Target uniaxial stress for Ir2B3 (C2/m): a search over the strain along [001] under uniaxial stress

At which strain along [001] under uniaxial stress does the uniaxial stress of Ir2B3 (C2/m) come to 0.8 GPa, within 0.2 GPa? I answered this with calculations using PBE in VASP 6.6.1. Only -1.5, -0.75, +0.75 and +1.5 % can be used as settings.

Starting at +1.5 %, I obtain 1.4 GPa. The value so far is too high. Since more stretching needs more tensile stress, I moved to +0.75 %, which gave 0.8 GPa. This falls within the tolerance, which ends the search after two runs.